**Protocol: finding a chosen change in volume per atom within a set of tantalum-doped crystals**

This experiment searches 13 tantalum-doped crystals for a change in volume per atom of -0.606 %, allowing 0.080 % either way. Each candidate is calculated separately with PBEsol, using VASP. Before the search starts, the distance to the site's neighbours of the candidates is already available from earlier calculations. The values are collected here.

<table>
<tr><th>candidate</th><th>crystal structure</th><th>defect</th><th>mean distance to neighbours (Å)</th></tr>
<tr><td>NbAlO4</td><td>C2/m</td><td>Ta-doped, cell of 36 atoms</td><td>2.0088</td></tr>
<tr><td>Ti3AlC</td><td>Pm-3m</td><td>Ta-doped, cell of 40 atoms</td><td>2.1270</td></tr>
<tr><td>VFeBi</td><td>half-Heusler</td><td>Ta-doped, cell of 24 atoms</td><td>2.5622</td></tr>
<tr><td>NaMg4Sc</td><td>F-43m</td><td>Ta-doped, cell of 24 atoms</td><td>3.4007</td></tr>
<tr><td>Hf3TiO8</td><td>I-42m</td><td>Ta-doped, cell of 24 atoms</td><td>1.9379</td></tr>
<tr><td>Co2Mo</td><td>I4_1/amd</td><td>Ta-doped, −1.2% biaxial strain in the (001) plane, cell of 24 atoms</td><td>2.7489</td></tr>
<tr><td>K2WO4</td><td>C2/m</td><td>Ta-doped, cell of 28 atoms</td><td>1.8595</td></tr>
<tr><td>YNbSi4</td><td>Amm2</td><td>Ta-doped, cell of 30 atoms</td><td>2.7123</td></tr>
<tr><td>Ti</td><td>fcc</td><td>Ta-doped, cell of 27 atoms</td><td>2.8776</td></tr>
<tr><td>ZnO</td><td>wurtzite</td><td>Ta-doped, cell of 36 atoms</td><td>1.8858</td></tr>
<tr><td>HfTiSi4</td><td>F222</td><td>Ta-doped, cell of 36 atoms</td><td>2.6955</td></tr>
<tr><td>ScHf5</td><td>P-62m</td><td>Ta-doped, cell of 36 atoms</td><td>3.0970</td></tr>
<tr><td>Li2IrReO6</td><td>R3</td><td>Ta-doped, cell of 40 atoms</td><td>1.9687</td></tr>
</table>

In earlier results for tantalum-doped crystals, those with a larger distance to the site's neighbours mostly had a smaller change in volume per atom. This trend is used to decide which candidate to try next.

Candidate 1 is Ta-doped Co2Mo, giving 0.431 %.

The result lies above the target, which points to a larger distance to the site's neighbours. The next candidate is Ta-doped ScHf5, with 3.0970 Å, and it gives -0.645 %.

Ta-doped ScHf5 meets the target of -0.606 % with -0.645 %, after two runs.